## Searching films that contain rubidium for a target electron affinity

This page records a search among 15 films that contain rubidium for an electron affinity of 2.5 eV, with a tolerance of 0.1 eV. Each candidate is calculated in turn with PBE0@PBE in GPAW. The crystal structures were relaxed beforehand with PBEsol.

We already have the band gaps of all the candidates from earlier work:

| candidate | crystal structure | film | band gap (eV) |
|---|---|---|---|
| RbBa2PCl2(11-20) | P-6m2 | 6.7 Å | 1.7 |
| RbSO2F(001) | P2_1/m | 6.8 Å | 6.9 |
| RbYCdAs2(010) | Cmc2_1 | 15.0 Å | 1.6 |
| Rb2K3Cl5(010) | C2/m | 5.3 Å | 6.2 |
| RbBr(110) | CsCl type | 11.5 Å | 5.6 |
| RbC2N3(100) | – | 9 Å, N at the surface | 6.4 |
| RbPC2N2(100) | – | 9 Å, P at the surface | 4.5 |
| Rb4PdPtC4(11-20) | P-3m1 | 8.0 Å | 2.4 |
| RbCl(001) | rock salt | 9.8 Å | 6.8 |
| Rb2S(010) | Pnma | 10.1 Å | 3.1 |
| RbAsC2N2(100) | – | 9 Å, As at the surface | 3.9 |
| Rb4HCl3(110) | P4/mmm | 12.9 Å | 4.5 |
| Rb2LiRhCl6(10-10) | P-3m1 | 6.0 Å | 4.2 |
| RbKCl2(11-20) | R-3m | 9.0 Å | 6.3 |
| CsRb2K3Br6(11-20) | – | 7 Å, Rb at the surface | 5.7 |

The choice is guided by earlier results for films that contain rubidium, in which candidates with a larger band gap mostly have a smaller electron affinity.

The search begins with CsRb2K3Br6(11-20), giving 1.2 eV. Since the value is too low, a crystal with a smaller band gap comes next. That is RbBa2PCl2(11-20), at 1.7 eV, and it yields 1.5 eV. This is below the target, so we move to a crystal with a smaller band gap, namely RbYCdAs2(010) (1.6 eV), which gives 2.5 eV. The result meets the target of 2.5 eV, so this is the crystal we wanted.